## The minimum direct gap of crystals that contain silicon and the search for a target value

Search over 12 crystals that contain silicon for a minimum direct gap of 3.37 eV within 0.10 eV. Method: PBEsol in SIESTA, one candidate per run. Each candidate's mean nearest-neighbour distance, taken from earlier calculations, is listed below.

| candidate | structure | mean nearest-neighbour distance (Å) |
|---|---|---|
| Ti2Si3C5 | R3m | 1.931 |
| MgSiAs2 | I-42d | 2.439 |
| HfSiGeO6 | P2 | 1.706 |
| ZrPtSi | half-Heusler | 2.633 |
| SiC | R-3m | 1.759 |
| SiGe4 | I-4m2 | 2.447 |
| ZrSiC2 | R3m | 1.981 |
| Zr2HfSiO8 | C2/m | 1.919 |
| Al2SiGeO7 | Cm | 1.718 |
| Si3Ge2 | C2/m | 2.386 |
| Si3Ge3Sn2 | Cm | 2.480 |
| MgZnSi2O6 | Cm | 1.711 |

Guide: for crystals that contain silicon, earlier results show a smaller minimum direct gap mostly where the mean nearest-neighbour distance is larger. The first run, for Ti2Si3C5, gives 1.32 eV. Too low. Next is MgZnSi2O6, whose mean nearest-neighbour distance is smaller (1.711 Å). Result: 3.52 eV. A straight line through the last two results puts the target at a mean nearest-neighbour distance of about 1.726 Å. Nearest among those left is Al2SiGeO7 (1.718 Å), which gives 3.39 eV. This crystal is therefore the answer, found after three runs.